# Target maximum zone-centre phonon frequency without LO shift: candidates from crystals of three elements

The question is which of 9 crystals of three elements has a maximum zone-centre phonon frequency without LO shift of 426.01 cm⁻¹, to within 30.00 cm⁻¹. The maximum zone-centre phonon frequency without LO shift is calculated for one candidate at a time with LDA in VASP. The volume per atom of each candidate is known from earlier calculations:

```
candidate,structure,volume per atom (Å³)
Cd3SiTe,Pmmm,23.6
MgZn2Se3,Imm2,22.9
Ce2ZrSe6,P-3m1,24.3
Cd2SeS,P4/mmm,20.5
ScHF2,P4/mmm,15.2
InB3N4,P-43m,7.8
CoOsSb4,P2/m,20.1
AgAuSb2,Cmmm,21.5
PdPt3Si4,Pm,14.7
```

Previous results suggest that, for crystals of three elements, the maximum zone-centre phonon frequency without LO shift is mostly lower where the volume per atom is larger. Candidates are picked with this in mind. Starting with Ce2ZrSe6: 212.06 cm⁻¹. Since that is too low, AgAuSb2 is run next for its smaller volume per atom (21.5 Å³). It gives 127.59 cm⁻¹. With AgAuSb2 the value moved away from the target rather than towards it, which shows that volume per atom is not the whole story. The search continues. Since that is too low, CoOsSb4 is run next for its smaller volume per atom (20.1 Å³). It gives 259.56 cm⁻¹. That is too low, so a crystal with a smaller volume per atom is next: PdPt3Si4, whose volume per atom is 14.7 Å³. It gives 411.64 cm⁻¹. That matches the target of 426.01 cm⁻¹. Search closed after four runs.